**Matching a wanted effective hole mass within crystals that contain antimony**

We look for a crystal with an effective hole mass of 0.121 mₑ, give or take 0.020 mₑ, among 11 crystals that contain antimony. Each candidate is calculated in turn with mBJ in VASP. All structures used here were first relaxed with PBEsol.

The table below gives the minimum direct gap for each candidate, taken from earlier calculations.

```
candidate   structure  minimum direct gap (eV)
AlGa3SbAs3         Pm                    0.704
B3SbAsP          P3m1                    2.000
Ga4SbAs2P       P-42m                    1.023
TaSbO5           Amm2                    2.977
NaSbTeSe         P3m1                    0.593
CuSbS2            R3m                    1.139
Al5Sb3As2       I-4m2                    1.447
AlGaInSb3        P3m1                    0.511
Mg6SbPN2       P4/mmm                    1.903
BiSbSe3            Cc                    1.116
CaMg2Sb2        P-3m1                    1.965
```

Earlier results for crystals that contain antimony show that those with a larger minimum direct gap mostly also have a larger effective hole mass. We used this to guide the choice of candidates.

We start with CuSbS2, which gives 0.347 mₑ. Too high, so we move to a smaller minimum direct gap. The candidate Ga4SbAs2P has 1.023 eV and gives 0.181 mₑ. The result is above the target. We therefore pick AlGa3SbAs3, whose minimum direct gap is smaller at 0.704 eV, and obtain 0.186 mₑ. AlGa3SbAs3 did not behave as the rule of thumb predicts, so the minimum direct gap is not all that counts. The search continues from here. Since the value is too high, the next choice is NaSbTeSe, with a smaller minimum direct gap of 0.593 eV. Its result is 0.128 mₑ. This crystal is the one the search was after. Finding it took four runs in total.